Which of 9 films with (100) faces that contain boron has a surface energy of 2.0 J/m², within 0.1 J/m²? We calculate surface energy for one candidate at a time, at the PBE level with Quantum ESPRESSO.

From earlier calculations, the mean nearest-neighbour distance of every candidate is already known and is given in the following table.

| candidate | crystal structure | film | mean nearest-neighbour distance (Å) |
|---|---|---|---|
| MnCoB2(100) | Pmn2_1 | 4.5 Å | 1.946 |
| Nb3B2(100) | P4/mbm | 6.2 Å | 2.135 |
| LiGeBO4(100) | I-4 | 4.6 Å | 1.540 |
| Mo3B2(100) | P4/mbm | 6.0 Å | 2.098 |
| FeCoB2(100) | Pmn2_1 | 4.5 Å | 1.939 |
| B3AsN2(100) | C2/m | 10.8 Å | 1.595 |
| ScNbB2(100) | Pmn2_1 | 6.3 Å | 2.046 |
| Sr2MgB2O6(100) | C2/m | 8.0 Å | 1.665 |
| V3B2(100) | P4/mbm | 8.6 Å | 2.035 |

Guided by earlier results for films with (100) faces that contain boron, in which a larger mean nearest-neighbour distance mostly accompanies a higher surface energy, the search picks candidates accordingly.

Starting with LiGeBO4(100) yields 0.6 J/m². Since the value is too low, Sr2MgB2O6(100) is tried next, having a larger mean nearest-neighbour distance of 1.665 Å. It yields 0.8 J/m². A larger mean nearest-neighbour distance is needed, and FeCoB2(100) (1.939 Å) is calculated next, returning 3.0 J/m². The search concluded without a match. Based on the results obtained and the rule guiding the selection, the desired crystal should have a mean nearest-neighbour distance between 1.665 Å and 1.939 Å, yet none of the remaining untried candidates falls within this range. The closest computed value, 3.0 J/m², was found for FeCoB2(100).